The question for ZrTiPb2O6 (P4/mmm) is at which pressure its lattice parameter a reaches 5.7369 Å, within 0.0050 Å. We are answering it with MACE-MPA-0 calculations in MACE. We can carry out the calculations at 0, 2.5, 5, 7.5 and 10 GPa, and at no other settings.

We started at 0 GPa and got 5.7625 Å. So far the result is too high. Since pressure usually shortens the lattice parameters, we moved to 5 GPa next, and that gave 5.7087 Å. Drawing a straight line through the last two results puts the target near 2.4 GPa. We ran the closest available setting, 2.5 GPa, and got 5.7348 Å. This meets the target of 5.7369 Å within the tolerance, and the search is finished.

The table below lists every run described above, in the order in which it was done.

```
pressure (GPa)   a (Å)
0               5.7625
5               5.7087
2.5             5.7348
```